In this section I look among 15 crystals that contain arsenic for one whose minimum direct gap is 4.292 eV, to within 0.100 eV. Each candidate was calculated in turn with r2SCAN, using VASP. I did not relax the structures with the method used for the properties but beforehand, with PBEsol.

For each candidate the mean atomic mass is already known. It is listed in the following table.

| candidate | mean atomic mass (u) |
|---|---|
| ScAsO4 (I4_1/amd) | 30.65 |
| LiMg4As3 (P-6m2) | 41.12 |
| Al2GaAs3 (I-4m2) | 58.08 |
| AlGa3As2P2 (P-4m2) | 55.99 |
| FeAs2 (Pnnm) | 68.56 |
| Ga3AsP2 (P3m1) | 57.67 |
| RuAs2 (Pnnm) | 83.64 |
| AlGa2InAs2P2 (Pm) | 61.63 |
| BiAsO4 (I4_1/a) | 57.98 |
| Ga5As3P2 (R3m) | 63.53 |
| Ag3AsO3 (R3c) | 63.79 |
| Ga4InAs5 (R3m) | 76.83 |
| AlInSbAs (P3m1) | 84.62 |
| AlGa2AsP2 (I-4m2) | 50.55 |
| Al3Ga2Sb2As3 (Cm) | 68.87 |

Earlier results for crystals that contain arsenic show that those with a higher mean atomic mass mostly have a smaller minimum direct gap. I use this to guide the choice of the next candidate. For RuAs2, the first candidate, I obtain 0.971 eV. Too low. The next choice is therefore LiMg4As3, with a lower mean atomic mass of 41.12 u. Its result is 0.269 eV. Contrary to expectation, LiMg4As3 moves the result away from the target. The mean atomic mass is thus only a partial guide, but I keep to the search. As the value is too low, I went on to ScAsO4, whose mean atomic mass of 30.65 u is lower. The calculation gives 4.347 eV. This crystal is the one sought, and three runs were enough to find it.